The question was at which strain along [0001] under uniaxial stress Cd6TeSe5 (R3) would have a band gap of 1.003 eV, to within 0.007 eV. Calculations with r2SCAN+D3(BJ) in VASP were used to answer it. All crystals had first been relaxed with PBEsol, and these structures were then used for the calculations. We were able to run the calculations at 0, +1, +2 and +3 % and at no other settings.

The first setting tried was 0 %, and the result was 1.089 eV. The value from the first run was too high, and that run had been made at one end of the range of settings. This left only settings on one side, and of these +2 % was run next, giving 1.005 eV. This was within the tolerance of the target, so the search ended.